Using Quantum ESPRESSO with PBEsol, the workflow calculates the mean nearest-neighbour distance of 10 crystals that contain carbon one by one until it finds a value of 2.215 Å, within 0.030 Å.

The mean atomic mass of every candidate is already known and is listed in the table below.

```
candidate   structure  mean atomic mass (u)
K6TeC            C2/m                    47
Ti2Ta3C5         C2/m                    70
FeCuBC           Amm2                    36
Nb2VCN2          P3m1                    46
TiWC2          P4/mmm                    64
TaVCN             R3m                    64
SiGe2CN4O2         P1                    27
Hf3CN2           C2/m                    96
Hf2WMo2C5        R-3m                    79
Hf2TlC       P6_3/mmc                   143
```

In earlier results for crystals that contain carbon, crystals whose mean atomic mass is higher mostly have a mean nearest-neighbour distance that is larger, which serves as a guide for the selection. The first candidate is TaVCN, whose mean nearest-neighbour distance comes out as 2.098 Å. The result falls short of the target, so the search moves to Ti2Ta3C5, whose mean atomic mass of 70 u is higher. It gives 2.172 Å. With the last result too low, Hf2WMo2C5 is chosen next for its higher mean atomic mass of 79 u. Its calculation gives 2.203 Å. This crystal is therefore the one the search was looking for, and the search ends after three runs.